## A search through crystals of four elements for a given formation energy

One of 17 crystals of four elements is wanted with a formation energy of −3.109 eV/atom, within 0.100 eV/atom. Candidates are calculated one at a time with r2SCAN, using VASP 6.6.1.

For every candidate, the mean atomic mass is known in advance and given in the following table.

| candidate | mean atomic mass (u) |
|---|---|
| Mg2Cd2Te3S (Pmm2) | 86.0 |
| CsRbZrCl6 (F-43m) | 58.0 |
| Y2SiSnO7 (Cm) | 39.7 |
| KTlPb2I6 (C2/m) | 141.9 |
| LaCN2Cl (P2_1/m) | 42.9 |
| Zr2HfSiO8 (Amm2) | 43.1 |
| Ba3Ti2PbO9 (Cmmm) | 57.3 |
| Ba4BiPO (I4mm) | 115.0 |
| LaYSi2O7 (C2/m) | 36.0 |
| MgZn2CdO4 (Amm2) | 41.4 |
| Cu2Pt2Te3S (I4/mmm) | 116.5 |
| Sr2TaInO6 (P4/mmm) | 56.7 |
| La3Ge2N3O4 (I-4m2) | 55.7 |
| GaB2SbP2 (P3m1) | 45.8 |
| KBaTa2O6 (Fm-3m) | 63.4 |
| HfAl2PbO6 (R32) | 53.6 |
| PdPtPI (P3m1) | 114.8 |

For crystals of four elements, previous calculations show that those with a higher mean atomic mass usually also have a higher formation energy, and the search makes use of this trend.

1. For LaCN2Cl, the first crystal tried, the result is −1.522 eV/atom.
2. That is too high, so the next candidate should have a lower mean atomic mass: LaYSi2O7, with 36.0 u. It gives −3.521 eV/atom.
3. On a linear estimate from the last two results, the target lies at a mean atomic mass near 37.4 u. Y2SiSnO7, with 39.7 u, is the closest of the remaining crystals and gives −3.110 eV/atom.

This is within the tolerance of the target value, so this crystal is the answer.